# Locating a target minimum direct gap among crystals that contain gallium

Calculations with revPBE in SIESTA 5.4.2, one candidate at a time, are to find which of 9 crystals that contain gallium has a minimum direct gap of 1.01 eV within 0.08 eV.

Earlier calculations give the volume per atom of each candidate, as listed in the table below.

| candidate | volume per atom (Å³) |
|---|---|
| Al6GaP7 (R3m) | 21.259 |
| YGaN2 (R-3m) | 12.510 |
| Ga2O3 (R-3c) | 10.405 |
| GaAl3N4 (P3m1) | 11.071 |
| GaBP2 (P-4m2) | 16.363 |
| AlGa2InO6 (R3) | 10.685 |
| ScGa3O6 (R3) | 10.856 |
| ScGaN2 (R-3m) | 10.880 |
| AlGa5As6 (Cm) | 24.675 |

Earlier results for crystals that contain gallium show that those with a larger volume per atom mostly have a smaller minimum direct gap. The choice of candidate follows this rule. The first candidate is GaAl3N4, with a minimum direct gap of 3.21 eV. Since the result is too high, Al6GaP7 is taken next, with its larger volume per atom of 21.259 Å³. It gives 2.21 eV. Since the result lies above the target, the next candidate should have a larger volume per atom. The choice is AlGa5As6 (24.675 Å³), giving 0.31 eV. The search ends here. Its guiding rule and the values found so far require a volume per atom between 21.259 Å³ and 24.675 Å³, a range that none of the untried candidates occupies. The closest value, 0.31 eV, was found for AlGa5As6.